## Screening crystals of four elements for a target band gap

This page tracks a search through 14 crystals of four elements for a band gap of 1.439 eV within 0.100 eV, with each candidate calculated separately in Quantum ESPRESSO at the PBEsol level.

Below is the formation energy of every candidate as obtained in earlier calculations.

```
candidate           formation energy (eV/atom)
GaIn2Sb2As (P3m1)                      -0.0790
NiIrSiGe (Pmc2_1)                      -0.5194
Na2SnAs2S6 (P-3)                       -0.5650
TaWCN (R3m)                            -0.4391
Rb2NaAuO (P4/mmm)                      -0.6679
Sr2HfSnO6 (P4/mbm)                     -2.9112
MgVSbO6 (Cm)                           -2.0379
Al2GaIn5Se8 (C2)                       -0.5176
SrGaCO2 (P4/mmm)                       -0.6256
Sr2HfSnO6 (P4/mcc)                     -2.9129
YBi2IO4 (P4/mmm)                       -2.0127
MgScS2I (I-4m2)                        -1.4060
NbVMo2O8 (P2/m)                        -2.2439
Zn3CdSeS3 (R3m)                        -0.7204
```

Earlier results for crystals of four elements show that those with a higher formation energy mostly have a smaller band gap, and this guides which candidate to try next.

1. For MgVSbO6, the first candidate, the calculation yields 1.897 eV.
2. That is too high, so a crystal with a higher formation energy is next: MgScS2I, whose formation energy is -1.4060 eV/atom. It gives 2.033 eV.
3. The value for MgScS2I moved against the expected direction, so the formation energy is not all that counts here. We proceed with the remaining candidates. Because the result is too high, we choose Zn3CdSeS3 next, whose formation energy of -0.7204 eV/atom is higher. Its value is 1.418 eV.

This crystal therefore fulfils the search, which ends after three runs.